Using PBEsol in VASP, I searched for the biaxial strain in the (010) plane at which the calculated strain normal to the plane of Mg2SiGeN4 (P2_1) equals −0.6 % to within 0.1 %. Calculations can be carried out only at the following settings: -1, -0.5, +0.5 and +1 %.

My first run used −0.5 % and gave a value of 0.3 %. Given that a crystal that is stretched in a plane usually gets thinner across it, and that the value so far was too high, the appropriate next setting was +0.5 %. At this setting I found −0.3 %.

The last two runs, joined by a straight line, point to about +1.00 %. At +1 %, the closest available setting, I obtained −0.6 %. With this value inside the tolerance, I stopped the search after three runs in total.